**Exercise: searching crystals that contain zinc for a wanted volume per atom**

This example searches among 12 crystals that contain zinc. The goal is a volume per atom of 14.6 Å³, within 0.5 Å³. Each run calculates one candidate with LDA in VASP 6.6.1. The table lists the known mean atomic mass of each candidate.

| candidate | mean atomic mass (u) |
|---|---|
| ZnS (P6_3mc) | 48.72 |
| Zn6WO8 (Fm-3m) | 46.94 |
| ZnCd3Se2S2 (Cmm2) | 78.08 |
| MnZnTe2 (P4/mmm) | 93.88 |
| Cs2Zn3N2O (P6/mmm) | 63.25 |
| ZnSiN2 (P-6m2) | 30.37 |
| ZnAl2 (CdI2 type) | 39.78 |
| Zn5CdS5O (P3m1) | 51.30 |
| ZnPt2Se3 (P-3m1) | 115.41 |
| Li6Zn2Pt6GeSn (Fmm2) | 95.89 |
| SrZn2Ag2 (I4/mmm) | 86.82 |
| MnZn3Be3Co (P-4m2) | 42.13 |

For crystals that contain zinc, earlier results link the two properties: a higher mean atomic mass mostly comes with a larger volume per atom. This tells us which candidate to try.

1. First we calculate ZnS. This gives 18.7 Å³.
2. The value is above the target. The next candidate should have a lower mean atomic mass. We take ZnAl2, whose mean atomic mass is 39.78 u. The result is 15.2 Å³.
3. We are too high. A crystal with a lower mean atomic mass should help. ZnSiN2 has 30.37 u and gives 11.2 Å³.

Summary of the search. Lower bound on the mean atomic mass: 30.37 u. Upper bound: 39.78 u. Both bounds follow from the results so far and the search rule. Untried candidates in this range: none. Closest result: ZnAl2, with 15.2 Å³.